Suppose we need the effective hole mass of GaIn3Se2S2 (P3m1) to be 0.238 mₑ, to within 0.006 mₑ. At which biaxial strain in the (0001) plane does that happen? Calculations with PBE+D3(BJ) in VASP 6.6.1 can tell us. Keep in mind that runs can only be done at the following settings: -3, -2, -1 and 0 %.

The first calculation, at 0 %, gives 0.197 mₑ. The first run already used a setting at the end of the range, and its value came out too low. That leaves only the settings on one side of it, so the next run uses -2 %. It gives 0.267 mₑ.

From the last two runs, a linear estimate puts the target at roughly -1.2 %. We take -1 %, the nearest available setting, and obtain 0.235 mₑ. This result is close enough to the target of 0.238 mₑ, and the search stops here after three runs.